### Log: density of AlInAsP (P3m1) as a function of share of P replaced by Sb

Target for AlInAsP (P3m1): a density of 4.748 g/cm³, within 0.030 g/cm³. I change the share of P replaced by Sb and calculate each setting with PBEsol in the unnamed code. The settings open to me are 0, 33.3, 66.7 and 100 %, and nothing else.

The first run, at 0 %, gives 4.282 g/cm³. My starting point was already at the end of the range, and the result there was too low. That leaves only one direction to go, so the next run was 33.3 %, which gave 4.545 g/cm³. The last two runs, joined by a straight line, point to about 59 %. The closest I can take is 66.7 %, which gives 4.755 g/cm³. This is within tolerance, so the search ends after three runs.